Goal: among 14 crystals that contain titanium, find one whose density is 9.4 g/cm³ within 0.2 g/cm³. Calculations use r2SCAN in GPAW, one crystal at a time. The mean atomic mass of each candidate is already known:

| candidate | mean atomic mass (u) |
|---|---|
| Hf2Ti2CN3 (Cm) | 63.34 |
| Ba2TiPbO6 (Fm-3m) | 62.57 |
| Ba2TiSnO6 (Amm2) | 53.72 |
| TiTaGaO6 (P4_2nm) | 43.84 |
| TiB2 (P6/mmm) | 23.16 |
| TiNbO4 (I-4m2) | 34.13 |
| HfTiPb2O6 (Fm-3m) | 73.68 |
| TiW (R-3m) | 115.85 |
| TiC (P6_3/mmc) | 29.94 |
| ZrHf2TiSi4 (Pmm2) | 76.05 |
| TiAlAu (P6_3/mmc) | 90.61 |
| CdTiO3 (cubic perovskite) | 41.65 |
| ZrHf2TiO8 (Pmmm) | 52.01 |
| TiNbCN (P4/mmm) | 41.70 |

We use a trend from earlier results for crystals that contain titanium: where the mean atomic mass is higher, the density is mostly higher.

For ZrHf2TiO8, the first candidate, the density is 7.1 g/cm³. The value is below the target. We move to a higher mean atomic mass and try ZrHf2TiSi4 (76.05 u), which gives 7.4 g/cm³. That falls short. A higher mean atomic mass should help, so we take TiAlAu with 90.61 u. It yields 9.2 g/cm³. This crystal is the one we were looking for.